At which pressure does the density of GeO (P4/nmm) reach 5.225 g/cm³, within 0.009 g/cm³? I ran rev-vdW-DF2 calculations in VASP to find out. The settings we could run are 0, 0.5, 1 and 1.5 GPa. Nothing in between was computed.

Starting point 0 GPa, result 5.162 g/cm³.
The value so far is too low. Since pressure raises the density, the next run goes to 1 GPa, which gives 5.287 g/cm³.
The last two runs, joined by a straight line, hit the target at roughly 0.50 GPa. 0.5 GPa is the nearest setting I can use, and it gives 5.224 g/cm³.
This one is inside the tolerance, and the search ends with three runs.